This search looks for the share of As replaced by Al giving TaNb2MoAs8 (Cm) a distance to the site's neighbours of 2.7017 Å, with a tolerance of 0.0050 Å. Each run is a PBEsol calculation in GPAW. The set-up allows 0, 4.17, 6.25 and 12.5 % only, so any answer has to come from one of these.

We begin at 12.5 %, which gives 2.8076 Å. Value too high on the first run, at the limit of the range. With only one side left to try, 6.25 % is the obvious next step. It returns 2.7996 Å. The last step went the right way but not far enough, so the next run is at 4.17 %, further on. It gives 2.7995 Å. The value moved towards the target without reaching it, so we go further, to 0 %, and get 2.7011 Å. That is near enough to 2.7017 Å. Search finished after four runs. For the record, interpolation gives about 0.03 % as the setting for exactly 2.7017 Å.